Which of 9 crystals of space group Pmm2 has a minimum direct gap of 3.628 eV, within 0.100 eV? This was determined by calculating the minimum direct gap of one candidate at a time in VASP 6.6.1 with HSE06. Prior to these calculations, the geometries were relaxed using another method, r2SCAN.

The known values of mean atomic mass for all candidates are given in the following table.

| candidate | mean atomic mass (u) |
|---|---|
| BaSn2PbO6 | 68 |
| GaIn3P4 | 67 |
| Al3InAsP3 | 45 |
| BaSrTi2O6 | 42 |
| GaIn3Sb4 | 113 |
| GaBAsP | 47 |
| Sr2ZrTiO6 | 41 |
| GaIn3As4 | 89 |
| MgZn5Te6 | 93 |

The choice was guided by a trend seen in earlier results for crystals of space group Pmm2: a higher mean atomic mass mostly comes with a smaller minimum direct gap.

GaIn3Sb4 was calculated first and gives 0.286 eV. The value is too low. A candidate with a lower mean atomic mass, GaBAsP at 47 u, was calculated next and yields 1.114 eV. Too low a value is obtained, so the search moves to a lower mean atomic mass. Sr2ZrTiO6, at 41 u, gives 4.428 eV. The linear estimate based on the last two points gives a mean atomic mass of about 42 u. Among the candidates not yet calculated, BaSrTi2O6 is closest at 42 u. It gives 3.583 eV. This crystal meets the tolerance and is the one that was looked for.